This section determines the biaxial strain in the (001) plane at which the minimum direct gap of Ge3SnSe2S2 (Pm) equals 1.065 eV to within 0.006 eV, using PW91 calculations in PySCF 2.15.1. The crystal structures used here had previously been relaxed with rev-vdW-DF2. The set of settings at which runs are possible is limited to -1.5, 0, +1.5 and +3 %.

At 0 %, the first calculation yields 1.024 eV. The first result lies below the target, but the direction in which to proceed cannot be inferred from one run. At +1.5 %, the value is 1.046 eV. A straight line through the last two runs reaches the target at about +2.8 %. The nearest available setting, +3 %, gives 1.077 eV. Between +1.5 % and +3 %, two neighbouring settings, the result passes through the target value of 1.065 eV, yet neither setting gives a result within the tolerance. +3 % is the closer of the two, with 1.077 eV. By linear interpolation, the target would be reached at about +2.4 %.